### Finding the pressure that gives BN (wurtzite) a chosen elastic constant C33

The task is to find the pressure at which BN (wurtzite) has an elastic constant C33 of 1005.7 GPa, give or take 7.0 GPa. We use PET-OMAD-S in UPET and try one setting after another. Only 0, 4, 8 and 16 GPa are available as settings for the runs, and any answer must be chosen from among them.

To get started, we calculate at 8 GPa and obtain 1089.3 GPa.

So far the result is too high. With only one point we do not know which way the setting should move, so a second run at 16 GPa follows, giving 1156.6 GPa.

From a linear estimate based on the latest two runs, the target should be reached at about -1.9 GPa. We choose 0 GPa as the nearest setting and obtain 1007.0 GPa.

That result is close enough to the target, 1005.7 GPa, and the search ends after three runs.

It helps to see the runs side by side, so the table that follows collects them in the order we ran them.

\begin{tabular}{lr}
\hline
pressure (GPa) & C33 (GPa) \\
\hline
8 & 1089.3 \\
16 & 1156.6 \\
0 & 1007.0 \\
\hline
\end{tabular}